# Setting the Poisson's ratio of Ga6Sb3As2P (Pm) by varying the share of Ga replaced by Al

Calculations with PET-OMat-S in UPET 0.3.1 are used to find the share of Ga replaced by Al at which Ga6Sb3As2P (Pm) has a Poisson's ratio of 0.2479, to within 0.0009. Calculations are available for 16.7, 66.7, 83.3 and 100 % only.

The first calculation, at 16.7 %, results in 0.2374. Since the value at the extreme setting was already too low, the search is limited to the settings on one side. 83.3 % is tried next and gives 0.2517. From the last two runs, a straight line suggests about 66 %. The closest setting available is 66.7 %, which yields 0.2478. The target of 0.2479 is met within the tolerance, and the search is stopped.